The band gap of crystals of space group Cmcm and a search for a target value

This part looks for a crystal among 13 crystals of space group Cmcm whose band gap is 1.58 eV, with a tolerance of 0.30 eV. Candidates are calculated one after the other with mBJ, using VASP. For the relaxation of the crystal structures, r2SCAN was used, a different method from the one behind these values.

The mean atomic mass of each candidate is already known and is listed in the table below.

| candidate | mean atomic mass (u) |
|---|---|
| CaZrO3 | 36 |
| CuAgSe | 83 |
| Sn2Pb3O7 | 81 |
| CaTeO4 | 39 |
| SnS | 75 |
| InI | 121 |
| Sr3Sn2O7 | 51 |
| CaHf2O5 | 60 |
| CaSeO4 | 31 |
| SrSnO3 | 51 |
| Al2SiO5 | 20 |
| CaSO4 | 23 |
| Sc3AlGaN5 | 30 |

Among crystals of space group Cmcm, the band gap has mostly been found to decrease as the mean atomic mass becomes higher in earlier results, so this helped decide which candidate to try next.

The first candidate is CaZrO3, and its band gap comes out as 4.64 eV. Since the result is above the target, a crystal with a higher mean atomic mass is chosen next. This is CaHf2O5, whose mean atomic mass is 60 u, and it gives 6.45 eV. The result for CaHf2O5 moved away from the target, against the rule of thumb, so the mean atomic mass is not all that counts. The search goes on from here. Since the result is above the target, a crystal with a higher mean atomic mass is chosen next. This is InI, whose mean atomic mass is 121 u, and it gives 1.53 eV. The result is within the tolerance, which means this crystal is the answer, found after three runs.